## Screening crystals that contain gold for a chosen volume per atom

In this example we search 10 crystals that contain gold for a volume per atom of 15.15 Å³, allowing 0.60 Å³, and we calculate the volume per atom of one candidate at a time with PBE+U in VASP.

The table below lists the mean atomic mass of every candidate, which is known in advance.

| candidate | mean atomic mass (u) |
|---|---|
| Na4MnAuO5 (Cmcm) | 38.5 |
| VFeAu2F7 (Imma) | 57.6 |
| EuIn4Au (Cmcm) | 134.7 |
| Gd2Al6AuSi4 (R-3m) | 60.4 |
| GaCoAu2F7 (Imma) | 59.6 |
| Eu4Cd13Au9 (P-6m2) | 147.8 |
| GdNi7Ag2Au2 (R-3m) | 98.1 |
| GdIn4AgAu (Pnma) | 131.6 |
| Sr2GdAu2 (Pnnm) | 145.3 |
| Eu12Fe6Au (Im-3) | 124.0 |

For crystals that contain gold, earlier results suggest that the mean atomic mass and the volume per atom tend to rise together: a higher mean atomic mass mostly comes with a larger volume per atom. This helps us choose among the candidates.

For the first candidate, Gd2Al6AuSi4, the volume per atom comes to 20.06 Å³. This is too high, so a crystal with a lower mean atomic mass is chosen next: Na4MnAuO5, with a mean atomic mass of 38.5 u. It gives 13.63 Å³. Since the value is too low, the search turns to a higher mean atomic mass, choosing VFeAu2F7 (57.6 u). It gives 14.84 Å³. The result lies close enough to the target of 15.15 Å³, and this crystal is therefore the one sought.